The aim of this series of runs is to find the biaxial strain in the (001) plane at which the band gap of WO3 (ReO3 type) reaches 0.378 eV, within 0.008 eV. Each run is a PBEsol calculation in GPAW 26.7.0. Runs can be carried out at 0, +1, +2 and +3 % and at no other settings.

A first calculation at +1 % returns 0.483 eV.
This is too high, and a single run does not show which way to move, so a second run is made at +3 %, which gives 0.381 eV.
That result lies close enough to the target of 0.378 eV, and no further runs were needed.